The aim is to identify, among 14 crystals of three elements, a crystal whose volume per atom is 13.80 Å³ within 0.20 Å³. Candidates are calculated sequentially with PET-OMAD-S+D3(BJ), using UPET 0.3.1. Known values of the mean atomic mass are available for all candidates and are given in the following table.

| candidate | structure | mean atomic mass (u) |
|---|---|---|
| CrTeO6 | Pm | 34 |
| AlIn3N4 | Cm | 53 |
| TaVO5 | Pmc2_1 | 45 |
| TiPtGe | half-Heusler | 105 |
| MgSnN2 | R3m | 43 |
| TiPtSi | half-Heusler | 90 |
| SiPbP2 | R3m | 74 |
| AlGa5N6 | P3m1 | 38 |
| Sc5In3N8 | P3m1 | 43 |
| Sc6GaN7 | R-3m | 31 |
| WMoS4 | Pm | 68 |
| Zr3HfO8 | Pmm2 | 48 |
| AlBN2 | P-4m2 | 16 |
| Si2GeC3 | P3m1 | 27 |

Earlier results for crystals of three elements show that those with a higher mean atomic mass mostly have a larger volume per atom. This guides the choice of candidates.

Starting with WMoS4, the calculated volume per atom is 16.32 Å³. With the value too high, the next choice is AlIn3N4, whose mean atomic mass of 53 u is lower. The calculation gives 13.87 Å³. With this result the target of 13.80 Å³ is met within the tolerance, and the search among the crystals ends here.